Which of 9 crystals of space group I-4m2 that contain nitrogen has an effective hole mass of 0.75 mₑ, within 0.02 mₑ, is settled here by calculating the candidates one after another with PBEsol in VASP. The table below lists the minimum direct gap of each candidate, taken from earlier calculations.

```json
[
  {"candidate": "Al2GaIn2N5", "minimum direct gap (eV)": 0.97},
  {"candidate": "Al2GaP2N", "minimum direct gap (eV)": 0.35},
  {"candidate": "ScAl2In2N5", "minimum direct gap (eV)": 1.17},
  {"candidate": "Lu2ScInN4", "minimum direct gap (eV)": 0.54},
  {"candidate": "Ga2InB2N5", "minimum direct gap (eV)": 1.63},
  {"candidate": "ScAlIn2N4", "minimum direct gap (eV)": 1.19},
  {"candidate": "YSc2GaN4", "minimum direct gap (eV)": 0.52},
  {"candidate": "YSc2AlN4", "minimum direct gap (eV)": 0.30},
  {"candidate": "YSc2InN4", "minimum direct gap (eV)": 0.67}
]
```

Within crystals of space group I-4m2 that contain nitrogen, earlier results show that the effective hole mass is mostly larger where the minimum direct gap is larger. This tendency guides the selection.

The first candidate is YSc2AlN4, with an effective hole mass of 0.32 mₑ. With the value too low, ScAl2In2N5 follows, having a larger minimum direct gap of 1.17 eV. It gives 0.86 mₑ. Drawing a straight line through the last two results places the target near a minimum direct gap of 0.99 eV. The closest remaining candidate is Al2GaIn2N5, with 0.97 eV, which yields 0.37 mₑ. After three runs, the search ends without a match. Going by the results so far and the rule that guided the search, the wanted crystal should have a minimum direct gap between 0.97 eV and 1.17 eV, yet none of the untried candidates falls in that range. The closest result was that of ScAl2In2N5, with 0.86 mₑ.